Which of 9 crystals of space group R3m that contain antimony has a density of states near the Fermi level of 0.473 states/eV per atom, within 0.030 states/eV per atom? The density of states near the Fermi level is calculated with r2SCAN in GPAW 26.7.0, one candidate at a time.

Each candidate's volume per atom, known from earlier calculations, is shown in the table.

| candidate | volume per atom (Å³) |
|---|---|
| GaInSb2 | 31.8 |
| Ti2FeCoSb2 | 17.3 |
| InBSb2 | 26.0 |
| Ti2CoRuSb2 | 17.9 |
| NbGe2Sb | 20.7 |
| AlBSb2 | 23.6 |
| VGe2Sb | 20.0 |
| TaGe2Sb | 20.7 |
| AlBSbAs | 21.2 |

Guiding the choice is a trend from earlier results for crystals of space group R3m that contain antimony: those with a larger volume per atom mostly have a lower density of states near the Fermi level.

1. Starting with AlBSb2 gives 0.017 states/eV per atom.
2. Too low. Turning to a smaller volume per atom, the next candidate is Ti2FeCoSb2 (17.3 Å³), which gives 0.477 states/eV per atom.

This crystal is the one sought, matching 0.473 states/eV per atom. The search ends after two runs.